**Finding a wanted bulk modulus among crystals of two elements**

Which of 10 crystals of two elements has a bulk modulus of 190 GPa, to within 9 GPa? We calculate the bulk modulus one candidate at a time with PBEsol in VASP. Earlier calculations give the mean nearest-neighbour distance for every candidate, as listed here.

<table>
<tr><th>candidate</th><th>structure</th><th>mean nearest-neighbour distance (Å)</th></tr>
<tr><td>MoC</td><td>WC type</td><td>2.182</td></tr>
<tr><td>CuSn2</td><td>fluorite</td><td>2.769</td></tr>
<tr><td>Y2O3</td><td>P-3m1</td><td>2.257</td></tr>
<tr><td>Li7Zn</td><td>P-6m2</td><td>2.850</td></tr>
<tr><td>SbSe3</td><td>P4/mmm</td><td>2.811</td></tr>
<tr><td>FeO</td><td>rock salt</td><td>2.124</td></tr>
<tr><td>Co3Ir</td><td>Cu3Au type</td><td>2.509</td></tr>
<tr><td>Li3Mg5</td><td>Im-3m</td><td>2.991</td></tr>
<tr><td>Cr3Ge</td><td>Pm-3n</td><td>2.330</td></tr>
<tr><td>ZnS</td><td>R3m</td><td>2.320</td></tr>
</table>

In earlier results for crystals of two elements, a larger mean nearest-neighbour distance usually came with a lower bulk modulus. The search makes use of this. The search begins with Li3Mg5. Its calculated bulk modulus is 29 GPa. We need a higher value, so we choose Cr3Ge with its smaller mean nearest-neighbour distance of 2.330 Å. It gives 255 GPa. A straight line through the last two results puts the target at a mean nearest-neighbour distance of about 2.520 Å. Of the crystals left, Co3Ir comes nearest, at 2.509 Å, and gives 227 GPa. Linear estimation from the last two results points to a mean nearest-neighbour distance of about 2.746 Å. Next is CuSn2, closest at 2.769 Å, giving 73 GPa. To sum up the search: to reach 190 GPa, the wanted crystal would need a mean nearest-neighbour distance somewhere between 2.509 Å and 2.769 Å. This follows from the rule we used and from the results we already have. Among the candidates not yet tried, none has a mean nearest-neighbour distance in that range, so we end the search here. The best we reached was 227 GPa, for Co3Ir.